### Searching films that contain niobium for a target density of states near the Fermi level

The density of states near the Fermi level should be 0.402 states/eV per atom, within 0.020 states/eV per atom. Candidates: 13 films that contain niobium, calculated in turn with PBE in GPAW 26.7.0.

Each candidate's mean nearest-neighbour distance is already known from earlier calculations, as listed below.

| candidate | crystal structure | film | mean nearest-neighbour distance (Å) |
|---|---|---|---|
| NbTe2(010) | C2/m | 5.4 Å | 2.6919 |
| Ta3NbC4(110) | P4/mmm | 11.2 Å | 2.1805 |
| NbC(110) | zinc blende | 8.6 Å | 2.0409 |
| NbMn(010) | Cmmm | 11.3 Å | 2.5733 |
| Nb2AsP(100) | Imm2 | 6.8 Å | 2.4874 |
| Nb3Mo2B5(001) | – | 8 Å, Mo at the surface | 2.0497 |
| NbReSi4(100) | C2/m | 11.9 Å | 2.5314 |
| NbZn3(111) | Cu3Au type | 9.1 Å | 2.6245 |
| NbW(001) | P2_1/m | 15.9 Å | 2.7194 |
| NbSiAs(100) | P4/nmm | 5.3 Å | 2.5911 |
| HfNbCN(110) | P4/mmm | 6.7 Å | 2.1915 |
| TaNb3Mn2(0001) | – | 11 Å, Ta at the surface | 2.6371 |
| TaNbCN(010) | Cm | 9.0 Å | 2.1481 |

In earlier results for films that contain niobium, mean nearest-neighbour distance and density of states near the Fermi level mostly rise together: a larger mean nearest-neighbour distance goes with a higher density of states near the Fermi level. The next candidate is chosen on that basis. Starting with NbReSi4(100): 0.486 states/eV per atom. Too high. HfNbCN(110), whose mean nearest-neighbour distance is 2.1915 Å, is smaller in mean nearest-neighbour distance and gives 0.440 states/eV per atom. To bring the value down, TaNbCN(010) is chosen for its smaller mean nearest-neighbour distance (2.1481 Å). Result: 0.571 states/eV per atom. The rule of thumb fails for TaNbCN(010): its result moved away from the target. So mean nearest-neighbour distance is not the only factor. The search goes on. To bring the value down, NbC(110) is chosen for its smaller mean nearest-neighbour distance (2.0409 Å). Result: 0.402 states/eV per atom. The result is close enough to 0.402 states/eV per atom, and the search ends with this crystal.